Target transverse speed of sound search across crystals that contain silicon

Goal: find which of 12 crystals that contain silicon has a transverse speed of sound of 1.838 km/s, within 0.070 km/s. We calculate the transverse speed of sound one candidate at a time with SevenNet-0 in SevenNet 0.13.0.

Earlier calculations supply the volume per atom of the candidates. They appear in the following table.

| candidate | volume per atom (Å³) |
|---|---|
| Ti3Ta3Si2C4 (P3m1) | 12.6 |
| Si5GeSn2 (Cmm2) | 23.9 |
| WSiGe (P4/mmm) | 14.6 |
| IrRuSiGe (Pmn2_1) | 14.7 |
| Co3IrSi4 (R3) | 11.7 |
| ScIrSi3 (I4mm) | 16.1 |
| HfTiSi4 (P2/c) | 15.1 |
| SrHf2Si6PbO18 (P312) | 14.0 |
| W2MoSi6 (C222) | 13.6 |
| Ni3IrSi4 (Pm) | 12.8 |
| SiGe3N4O2 (P1) | 13.7 |
| Si5C7 (Cm) | 9.7 |

For crystals that contain silicon, earlier results link a larger volume per atom to a lower transverse speed of sound in most cases. That guides which candidate comes next. We begin the search at IrRuSiGe, which yields 2.052 km/s. The result lies above the target. Next is HfTiSi4, whose volume per atom is larger (15.1 Å³), and it yields 2.924 km/s. HfTiSi4 breaks the expected trend and moves the value away from the target. We note that the volume per atom is not everything and continue. We need a lower value and turn to ScIrSi3, with a larger volume per atom of 16.1 Å³. It returns 1.839 km/s. That matches 1.838 km/s, and the search ends with this crystal after three runs.